### The density of crystals of space group I4/m that contain oxygen and the search for a wanted value

The target is a density of 6.9 g/cm³, with a tolerance of 0.1 g/cm³, and the candidates are 10 crystals of space group I4/m that contain oxygen. Their density is calculated one by one with MACE-MPA-0 in MACE. Each candidate's mean atomic mass is known from the outset and is listed below.

| candidate | mean atomic mass (u) |
|---|---|
| Sr2NiTeO6 | 46 |
| Sr2CaWO6 | 50 |
| NbRuPb2O6 | 70 |
| Sr2TaBiO6 | 66 |
| ZnIn2GeO6 | 46 |
| Ca2ZnMoO6 | 34 |
| Sr2PtSeO6 | 55 |
| Sr2HfSnO6 | 57 |
| Sr2AgSbO6 | 50 |
| Sr2ZrRuO6 | 46 |

Earlier results for crystals of space group I4/m that contain oxygen indicate that a higher mean atomic mass mostly goes together with a higher density. The choice of candidates was based on this.

For Sr2NiTeO6, the first candidate, the density is 5.8 g/cm³. This is too low, so a crystal with a higher mean atomic mass is tried next: Sr2HfSnO6, whose mean atomic mass is 57 u. It gives 6.9 g/cm³. This crystal therefore meets the target of 6.9 g/cm³, and no further candidates need to be examined.